## Which of the crystals that contain sodium has the wanted band gap

There are 8 crystals that contain sodium to choose from. We look for one with a band gap of 5.2 eV, within 0.2 eV, calculating one candidate at a time with PBEsol in the unnamed code. The following table gives the known mean atomic mass of each candidate.

```
candidate    structure  mean atomic mass (u)
Na8Ti3SnO12         C2                    27
NaBiO3             R-3                    56
NaZn2AlTe4       I-42m                    86
Na2NiCl4      I4_1/amd                    35
Na2Ag3Cl5         C2/m                    55
Na4Zn3HgAs4      I-42m                    66
NaBr         rock salt                    51
Na2ClF          P4/mmm                    25
```

Among crystals that contain sodium, a higher mean atomic mass has in earlier results mostly gone together with a smaller band gap. The search draws on this tendency.

The search starts with Na8Ti3SnO12. The result is 3.0 eV. The value lies below the target. A lower mean atomic mass is called for, and Na2ClF, at 25 u, gives 5.2 eV. This lies within the tolerance. This crystal is the one that was sought.